## Target mean nearest-neighbour distance of HfTa3 (Cmmm) and the corresponding strain along [001] under uniaxial stress

Calculations with CHGNet 0.3.0 in the chgnet package were used to find the strain along [001] under uniaxial stress at which HfTa3 (Cmmm) attains a mean nearest-neighbour distance of 2.8501 Å, within 0.0020 Å. Results can be obtained at -3, -1.5, 0, +1.5 and +3 %, and at no other settings.

At 0 %, the first calculation yielded 2.8632 Å. Because stretching a crystal usually moves its atoms apart, a value that is too high indicates on which side the next setting should lie. Accordingly, −1.5 % was tried, with a result of 2.8576 Å. A straight line through the last two runs reaches the target at about −3.5 %. The nearest available setting, −3 %, gave 2.8508 Å. This lies within the tolerance, and the search was ended after three runs.